The problem is to find the pressure at which the minimum optical phonon frequency of Au5Sn (R32) reaches 49.9 cm⁻¹, within 1.0 cm⁻¹. Calculations with r2SCAN in the unnamed code are used to answer it. The search is restricted to the settings at which runs can be performed, namely 0, 5, 10, 15 and 20 GPa.

The calculation at 20 GPa, our starting point, gives 53.7 cm⁻¹.

The first run was made at the extreme setting, and the value obtained is too high. Only settings on one side remain, so 15 GPa is taken next. It gives 49.9 cm⁻¹. The target of 49.9 cm⁻¹ is reached at 15 GPa, where the value is 49.9 cm⁻¹. The search took two runs in total.